The aim here is to find the biaxial strain in the (001) plane at which CoSi2 (fluorite) has a mean nearest-neighbour distance of 2.2950 Å to within 0.0010 Å. We address this with PBEsol in VASP 6.6.1. Runs are available at -2, -1, 0, +1 and +2 % and at no other settings.

At 0 %, the starting point, the result is 2.3005 Å.
The value so far is too high. Since stretching a crystal usually moves its atoms apart, the next run moved to -2 %, which gave 2.2905 Å.
From a straight line through the last pair of results, the target should be reached near -1.1 %. The nearest setting available to us is -1 %, and it yields 2.2951 Å.
This is close enough to 2.2950 Å to satisfy the tolerance, and the search stops at this point.